### Adjusting the biaxial strain in the (110) plane to reach a target density in GaCo (CsCl type)

At which biaxial strain in the (110) plane does the density of GaCo (CsCl type) reach 8.558 g/cm³, within 0.010 g/cm³? To answer this I ran calculations with PBE in CP2K 2026.2. The calculations can only be carried out at 0, +1, +2 and +3 %, so the answer is limited to these settings.

The calculation at 0 %, the first of the series, gave 8.852 g/cm³.

It is known that stretching a crystal usually lowers its density. As the value was too high, the next run used +1 %, and the result was 8.749 g/cm³.

The last two runs, joined by a straight line, suggest about +2.9 %. At +3 %, the nearest setting available, the result was 8.554 g/cm³.

As this is within the tolerance, no further runs were needed. The search took three runs in total.